Target: a mean nearest-neighbour distance of 2.84 Å, within 0.03 Å. The candidates are 14 crystals that contain tellurium. We run PBEsol calculations in GPAW, one crystal after another. We list the mean atomic mass of each candidate, which is already known.

| candidate | structure | mean atomic mass (u) |
|---|---|---|
| MgHg3Te4 | I-42m | 142 |
| Na6Te2ClO8F | Fm-3m | 32 |
| Cd2HgTe2S | P3m1 | 119 |
| InTe | CsCl type | 121 |
| MnTe | R-3m | 91 |
| Zn4TeSe3 | Amm2 | 78 |
| AlInTe2 | I4/mcm | 99 |
| LiInTe2 | R3m | 94 |
| Ga2Cu2Te3S | Pc | 85 |
| Na2Ga2Te3Se | Fmm2 | 81 |
| Na2Li2TeSe3 | P3m1 | 53 |
| AlGa3TeSeS2 | P1 | 63 |
| Zr2TeSe | Amm2 | 97 |
| CdPbTe2 | R-3m | 144 |

Earlier results for crystals that contain tellurium show a trend. Those with a higher mean atomic mass mostly have a larger mean nearest-neighbour distance. We use this to guide the choice.

1. For Ga2Cu2Te3S, the first candidate, we get 2.42 Å.
2. Too low. We move to a higher mean atomic mass and try InTe (121 u). The result is 3.27 Å.
3. From a linear estimate, the target sits at a mean atomic mass of about 103 u. AlInTe2 (99 u) is the closest candidate left. We get 2.82 Å.

This crystal matches the target within the tolerance. The search is done.